Matching a set minimum direct gap among crystals that contain indium

Which of 12 crystals that contain indium has a minimum direct gap of 4.91 eV, within 0.06 eV? The minimum direct gap is calculated with PBE0@PBE in GPAW 26.7.0, one candidate at a time. All crystal structures had first been relaxed with PBEsol. The candidates and their known mean atomic masses:

| candidate | structure | mean atomic mass (u) |
|---|---|---|
| Ga2InP3 | I-4m2 | 57.9 |
| InAgPt3O8 | R3m | 72.0 |
| LaAlInN3 | P3m1 | 53.8 |
| Al2InN3 | P-3m1 | 35.1 |
| Al3InP4 | Pm | 40.0 |
| Al3In2As5 | C2 | 68.5 |
| Ga5InN6 | Cm | 45.6 |
| In2Ge2O7 | Fd-3m | 44.3 |
| AlGaIn2P4 | I-4 | 56.3 |
| AgInTe2 | I-42d | 119.5 |
| Li2AlInSe4 | I-4 | 58.9 |
| InAlN2 | P2/m | 42.5 |

Guide for crystals that contain indium, from earlier results: a higher mean atomic mass mostly comes with a smaller minimum direct gap.

Ga5InN6 is run first and yields 3.10 eV. To bring the value up, Al2InN3 follows, whose mean atomic mass of 35.1 u is lower. Result: 4.91 eV. This is the crystal that was sought, and the search ends.